# Selecting from crystals of space group P-3m1 for a required bulk modulus

Among 14 crystals of space group P-3m1, we search for one whose bulk modulus is 211.39 GPa within 9.00 GPa. The candidates are calculated one by one with PET-OMAD-S, using UPET. The table below gives the formation energy for each candidate, taken from earlier calculations.

| candidate | formation energy (eV/atom) |
|---|---|
| GePb2Se3 | -0.417 |
| K2PtC2 | -0.034 |
| ZnSn2S3 | -0.468 |
| Zr2RuN3 | -1.227 |
| Ti2TaC2N | -1.247 |
| BaCd2P2 | -0.601 |
| Y3Zn2Ag | -0.351 |
| V4AsPC2 | -0.716 |
| SrAl2Si2 | -0.300 |
| Ca3Cd2Hg | -0.456 |
| Lu2MgC2 | 0.048 |
| GeSn2S3 | -0.392 |
| Sc2GaN3 | -1.440 |
| MgTl2C2 | 1.260 |

In crystals of space group P-3m1, as earlier results show, the bulk modulus mostly decreases as the formation energy becomes higher. This served as our guide in the search.

Our first candidate, Ti2TaC2N, gives a bulk modulus of 266.64 GPa. The result is above the target. We therefore pick BaCd2P2, whose formation energy is higher at -0.601 eV/atom, and obtain 54.50 GPa. The next candidate is chosen with a straight line through the last two results, which meets the target at a formation energy of about -1.079 eV/atom. This is closest to Zr2RuN3 (-1.227 eV/atom), which gives 258.16 GPa. To bring the value down, we take V4AsPC2, which has a higher formation energy (-0.716 eV/atom). This gives 211.60 GPa. This crystal is the one the search was after. Finding it took four runs in total.